## Finding a target band gap among crystals that contain nitrogen

Among 13 crystals that contain nitrogen, we seek one whose band gap is 4.6 eV, to within 0.1 eV. Runs in CP2K with rev-vdW-DF2 give the band gap candidate by candidate. A prior relaxation with PBEsol supplies the structures used here. Already known for each candidate is the mean atomic mass, listed here:

| candidate | structure | mean atomic mass (u) |
|---|---|---|
| YScAlN3 | P3m1 | 34 |
| Zr3N4 | I-43d | 47 |
| ZrSi2N4 | P2_1/m | 29 |
| ZrSn2N4 | R3m | 55 |
| Y2Sc2GaN5 | R3m | 41 |
| ZrHf2TiN4 | I4/mmm | 69 |
| Al2GaIn3N6 | Cm | 46 |
| ZrHfNb2N4 | P-6m2 | 64 |
| BN | zinc blende | 12 |
| YSc2AlN4 | P1 | 33 |
| Y2Sc2InN5 | R3m | 45 |
| YSc2Ga2N5 | Immm | 39 |
| ZrHfCN | R3m | 74 |

In crystals that contain nitrogen, a higher mean atomic mass usually comes with a smaller band gap, according to earlier results. The search relies on this.

The first calculation treats Zr3N4 and yields 1.5 eV. The result falls short of the target. We move to a lower mean atomic mass and pick BN (12 u), which gives 4.5 eV. That is within the tolerance, so this crystal is the one sought. The search stops here.